Among 12 crystals of space group R3m, one with a minimum direct gap within 0.100 eV of 0.514 eV is sought. Calculations are performed with PW91 in ABINIT for a single candidate at a time. Structural relaxation was carried out beforehand with a different method, PBEsol. As a basis for the selection, the table lists the previously known mean atomic mass of each candidate.

| candidate | mean atomic mass (u) |
|---|---|
| SiC | 20 |
| KNbO3 | 36 |
| AlInP2 | 51 |
| ZnS | 49 |
| AlBP2 | 25 |
| TiSiC2 | 25 |
| GaAlP2 | 40 |
| Al3In2As2P3 | 55 |
| InAlN2 | 42 |
| NaNbO3 | 33 |
| ZnCdTe2 | 108 |
| AlInAs2 | 73 |

Among crystals of space group R3m, a higher mean atomic mass has in earlier results mostly gone with a smaller minimum direct gap, and the selection is guided accordingly. The first calculation, for AlInP2, gives 1.610 eV. This is too high, so a crystal with a higher mean atomic mass is taken next. The choice is AlInAs2, with a mean atomic mass of 73 u, and it gives 0.559 eV. The search among the crystals is therefore complete, with this crystal meeting the target of 0.514 eV.